# Reaching a wanted mean nearest-neighbour distance in Mn3WAs2P2 (Pm) by adjusting the biaxial strain in the (001) plane

We now ask at which biaxial strain in the (001) plane the mean nearest-neighbour distance of Mn3WAs2P2 (Pm) reaches 2.393 Å, to within 0.001 Å, and we answer this with calculations using PET-OMat-S in UPET 0.3.1. The only settings at which we can run the calculation are 0, +1.2, +2.4 and +3.6 %.

The search opens with a run at 0 %, which gives 2.368 Å. To correct a value that is too low, we use the fact that stretching a crystal usually moves its atoms apart. It points to +1.2 % as the next setting, for which we find 2.376 Å. The straight line through the two most recent runs crosses the target at about +3.7 %. Taking the closest available setting, +3.6 %, we find 2.393 Å. Since this is within the tolerance of the target, the search ends at this point.